**TaSbO5 (I4mm): solving for the pressure at a wanted minimum direct gap**

Target: minimum direct gap of TaSbO5 (I4mm) equal to 2.170 eV within 0.001 eV, varying pressure. Method PBEsol, code VASP. The setting can only take the values 0, 2.5, 5 and 7.5 GPa.

The initial calculation at 0 GPa gives 2.043 eV. Too low at the extreme setting means the remaining settings are all on one side. The next run uses 2.5 GPa and returns 2.126 eV. The last two runs, joined by a straight line, reach the target at roughly 3.8 GPa. At 5 GPa, the nearest possible setting, the result is 2.170 eV. That is close enough to 2.170 eV to be within the tolerance, so no further runs are needed.